Among 8 crystals that contain sulfur we look for a crystal whose effective electron mass is 0.485 mₑ to within 0.020 mₑ. Each candidate is calculated separately with rVV10, using the unnamed code. Values of band gap, known from earlier calculations, are as follows for each candidate.

| candidate | structure | band gap (eV) |
|---|---|---|
| Ge4Sn2Pb2SeS7 | Cm | 0.966 |
| InGe2SbS5 | P3m1 | 0.769 |
| ZnPbS2 | P6_3mc | 0.798 |
| Hg3Sb2S2Cl8 | C2/m | 2.615 |
| Cu2C2SN2O | Pm | 1.862 |
| Ge4Se3S | R3m | 0.440 |
| H4CSN2 | P2_1/c | 4.071 |
| PdSiS3 | C2/m | 1.038 |

The choice is guided by a trend seen in earlier results for crystals that contain sulfur: where the band gap is larger, the effective electron mass is mostly larger. The first candidate is ZnPbS2. Its effective electron mass comes out as 0.309 mₑ. Since the value falls short of the target, we turn to a crystal with a larger band gap, PdSiS3 (1.038 eV). Its result is 0.492 mₑ. This crystal is the one sought, and the search ends.